### The share of S replaced by Se at which SnS2 (Fd-3m) reaches a given density

To find the share of S replaced by Se at which SnS2 (Fd-3m) has a density of 4.7 g/cm³ (within 0.1 g/cm³), calculations were run with HSE06 using the unnamed plane-wave code. The data set contains runs for 0, 25, 62.5, 87.5 and 100 %, and for no other settings.

Starting at 62.5 %, the calculation gives 5.2 g/cm³. This is too high. With one run it is not yet clear which way to go, so a second run is made at 0 %. It gives 4.3 g/cm³. Drawing a straight line through the last two results puts the target near 28 %. The closest setting that can be used is 25 %, and it gives 4.7 g/cm³. This is within the tolerance, and the search ends after three runs.

The runs described above are summarised in the table below, in the order in which they were performed.

| share replaced (%) | density (g/cm³) |
|---|---|
| 62.5 | 5.2 |
| 0 | 4.3 |
| 25 | 4.7 |